Which of 8 crystals of two elements comes to a minimum direct gap of 1.4 eV, within 0.1 eV, is found by calculating the candidates one after another with AK13 in VASP 6.6.1. These calculations start from structures that had already been relaxed, using r2SCAN rather than the method applied here. The mean atomic mass needs no new calculation, since it is known for every candidate. Here it is.

```
candidate    structure  mean atomic mass (u)
SiC        zinc blende                 20.05
Si7C              Pmm2                 26.08
ZnS        zinc blende                 48.72
ZnTe            P6_3mc                 96.49
BaP              P-6m2                 84.15
Ga2S3               Cc                 47.13
BaSb             P-6m2                129.55
BaBi             P-6m2                173.16
```

Previous results for crystals of two elements point to a pattern. Those with a higher mean atomic mass tend to have a smaller minimum direct gap, and this pattern steers the search. We start with Ga2S3. Its minimum direct gap is 3.0 eV. Too high, so we move to a higher mean atomic mass. The choice is ZnTe, whose mean atomic mass is 96.49 u, and its result is 2.3 eV. A straight line through the last two results puts the target at a mean atomic mass of about 159.95 u. Of the candidates left, BaBi comes nearest (173.16 u), and it gives 0.9 eV. Following a straight line through the latest pair of results gives a mean atomic mass of about 145.78 u. At 129.55 u, BaSb is the closest candidate left, and it gives 1.2 eV. After four runs, the search comes up empty. The results point to a mean atomic mass somewhere between 96.49 u and 129.55 u for the wanted crystal, but no remaining candidate has one there. The nearest was BaSb, at 1.2 eV.